Finding a target volume per atom among crystals of space group R-3c that contain tin

We have 10 crystals of space group R-3c that contain tin. We want one whose volume per atom is 22.722 Å³, give or take 0.300 Å³. The volume per atom comes from PBEsol calculations in the unnamed code, one crystal after another.

The mean atomic mass is already known for each candidate. The table lists it.

| candidate | mean atomic mass (u) |
|---|---|
| CuPd2Sn3 | 105.42 |
| CuAu2Sn3 | 135.60 |
| NiAu2Sn3 | 134.79 |
| AgAu2Sn3 | 142.99 |
| CuAg2Sn3 | 105.90 |
| Ni2CuSn3 | 89.51 |
| SrSnO3 | 50.87 |
| BaSnO3 | 60.81 |
| Au2PdSn3 | 142.75 |
| Cu2AgSn3 | 98.52 |

For crystals of space group R-3c that contain tin, a higher mean atomic mass mostly means a larger volume per atom. We use this to choose the next candidate.

We calculate SrSnO3 first. It gives 13.239 Å³.

Below the target. Next candidate: AgAu2Sn3, with a higher mean atomic mass of 142.99 u. Result: 22.513 Å³.

So this is the crystal we were looking for.